We search 10 crystals of two elements for an elastic constant C44 of 201.76 GPa, within 10.00 GPa, calculating one candidate at a time with PBE in the unnamed code.

The table lists the volume per atom of every candidate, taken from earlier calculations.

| candidate | volume per atom (Å³) |
|---|---|
| GaAs (zinc blende) | 23.709 |
| SiC7 (P3m1) | 6.875 |
| HfB2 (P6/mmm) | 9.958 |
| VC (rock salt) | 8.966 |
| In2Te5 (I4/m) | 36.933 |
| MnO2 (Fd-3m) | 11.160 |
| HfAl3 (I4/mmm) | 17.189 |
| TaCo (CsCl type) | 14.607 |
| LaY (P3m1) | 34.740 |
| Ni3Ru (R-3m) | 11.804 |

Within crystals of two elements, earlier results link a larger volume per atom to a lower elastic constant C44 in most cases. This points the search to the next candidate.

We begin with Ni3Ru. Its elastic constant C44 comes out as 94.20 GPa. The last value is too low. A smaller volume per atom points to SiC7, at 6.875 Å³, which gives 285.33 GPa. The last two results, joined by a straight line, reach the target at a volume per atom of about 9.030 Å³. Next comes VC, the closest left at 8.966 Å³, which gives 195.88 GPa. The search stops here, since this crystal meets the requirement. It took three runs.